# Search for the share of Hg replaced by Zn at which Hg3SeS2 (Cm) reaches a target density

The density of Hg3SeS2 (Cm) is to reach 5.2 g/cm³, within 0.2 g/cm³, by choice of the share of Hg replaced by Zn. Runs use PET-OMAD-S in UPET 0.3.1. The available settings are limited to 0, 33.3, 50, 83.3 and 100 %.

First run at 0 %: 7.8 g/cm³.

Run one, at the limit of the range, gave too high a value, which leaves the settings on one side. Of these, 33.3 % is next and yields 7.0 g/cm³.

Right direction, too short a step. The next run, at 50 %, gives 6.5 g/cm³.

The last two runs, joined by a straight line, put the target at about 93 %. The run at 100 %, nearest available, gives 4.6 g/cm³.

Taking the last two runs as a straight line, the target falls at about 84 %. The closest setting available, 83.3 %, yields 5.3 g/cm³.

That is close enough to the target, so the search stops here.